# Search over pressure for a target density of CdTe (zinc blende)

For CdTe (zinc blende), the pressure is varied until the density comes to 6.35 g/cm³ within 0.07 g/cm³. Method: PBE, program: the unnamed code. Runs are possible only at the following settings: -2, -1, 0, 0.3, 0.7, 1.5, 3, 5, 7.5 and 10 GPa.

At 0.3 GPa, 5.55 g/cm³ is obtained. Result so far: too low. It is known that pressure raises the density. Accordingly, 3 GPa was run next and gave 5.91 g/cm³. A straight line through the last two runs reaches the target at about 6.30 GPa. The nearest available setting, 7.5 GPa, gives 6.39 g/cm³. The result lies within the tolerance of the target, so the search was ended after three runs.

A record of all runs, in chronological order, is given below.

| pressure (GPa) | density (g/cm³) |
|---|---|
| 0.3 | 5.55 |
| 3 | 5.91 |
| 7.5 | 6.39 |